The question addressed here is which of 13 crystals of space group I-4m2 that contain nitrogen reaches a shear modulus of 54.8 GPa, allowing a deviation of 4.0 GPa. Candidates were calculated singly with PET-OMat-S in UPET 0.3.1. The following table lists the volume per atom of each candidate, taken from earlier calculations.

```
candidate  volume per atom (Å³)
Sc5In2N7                   15.1
Al2InAsN2                  16.0
GaB2PN2                     9.7
Ti2V2CN                    12.2
Al5In2N7                   12.0
Ga2InSbN2                  18.4
AlGa2As2N                  19.1
In5As2N3                   20.8
In3As2N                    24.4
Al3PN2                     13.4
Al3As2N                    18.2
Al2GaAsN2                  14.5
Hf4CN2                     13.6
```

Among crystals of space group I-4m2 that contain nitrogen, a larger volume per atom has in earlier results mostly gone together with a lower shear modulus, and the search makes use of this.

Starting with Sc5In2N7, the result is 45.6 GPa. The value lies below the target. Hf4CN2, whose volume per atom is smaller at 13.6 Å³, is therefore calculated next and gives 132.1 GPa. Linear estimate from the last two results: a volume per atom of about 14.9 Å³. The closest remaining candidate is Al2GaAsN2, at 14.5 Å³. It gives 53.8 GPa. The result falls within the tolerance, so this crystal is the one that was looked for, and the search ends after three runs.